The pressure is sought at which the lattice parameter c of Pb2SeS (R-3m) comes to 20.2944 Å, to within 0.0200 Å. Runs use PBEsol with ABINIT. The entries for this crystal cover 0, 1.5, 3 and 4.5 GPa and no other settings.

The first run, at 3 GPa, gives 20.4549 Å.

So far the value is too high. It is known that pressure usually shortens the lattice parameters. Accordingly 4.5 GPa is tried next and yields 20.3040 Å. With this run the target of 20.2944 Å is reached within the tolerance, after two runs in all.